### Among gold-doped crystals: a crystal with a specified gap between filled and empty levels

The aim is to find, among 13 gold-doped crystals, one with a gap between filled and empty levels of 2.20 eV, to within 0.04 eV. The gap between filled and empty levels is calculated with r2SCAN+D3(BJ)-ATM in the unnamed plane-wave code, one candidate at a time. The distance to the site's neighbours of each candidate, from earlier calculations, is listed below.

```
candidate   crystal structure                      defect  mean distance to neighbours (Å)
ZnCu2SiSe4                I-4  Au-doped, cell of 32 atoms                            2.544
LiTaO3                    R3c  Au-doped, cell of 70 atoms                            1.995
SrTiO3                 I4/mcm  Au-doped, cell of 40 atoms                            2.039
Si3N4                    P31c  Au-doped, cell of 28 atoms                            2.076
Cu2ZnSnS4                 I-4  Au-doped, cell of 32 atoms                            2.417
Mg5ZnO6                  Amm2  Au-doped, cell of 48 atoms                            2.233
BeO                  P4_2/mnm  Au-doped, cell of 64 atoms                            2.086
Ta2O5                    Cmmm  Au-doped, cell of 28 atoms                            1.975
Cu2ZnSnSe4                I-4  Au-doped, cell of 40 atoms                            2.577
ZrO2                 P4_2/nmc  Au-doped, cell of 48 atoms                            2.001
Ca2SnO4                  Pbam  Au-doped, cell of 28 atoms                            2.150
CdSiAs2                 I-42d  Au-doped, cell of 40 atoms                            2.544
HgO                      Pnma  Au-doped, cell of 32 atoms                            2.036
```

In gold-doped crystals, as earlier results show, a smaller gap between filled and empty levels mostly accompanies a larger distance to the site's neighbours. The search uses this as a guide. First comes Au-doped HgO. Its gap between filled and empty levels is 0.52 eV. Below target. Next is Au-doped LiTaO3, whose distance to the site's neighbours is smaller, at 1.995 Å. It returns 2.22 eV. The result is close enough to the target, and the search among crystals stops here.